The pressure is sought at which Au (fcc) has a lattice parameter a of 4.075 Å (tolerance 0.003 Å). Runs are done with PBEsol in the unnamed plane-wave code. Runs can only be made at the following settings: 0, 2, 4 and 8 GPa.

A first run at 0 GPa gives a value of 4.082 Å.

The result so far is too high, and pressure usually shortens the lattice parameters. On that basis the search continues with 2 GPa, which returns 4.067 Å.

Outcome: no setting found. The results for the neighbouring settings 0 GPa and 2 GPa enclose the target, 4.075 Å, but each lies outside the tolerance. Of the two, 0 GPa comes closest with 4.082 Å, and interpolating linearly gives the target at roughly 0.9 GPa.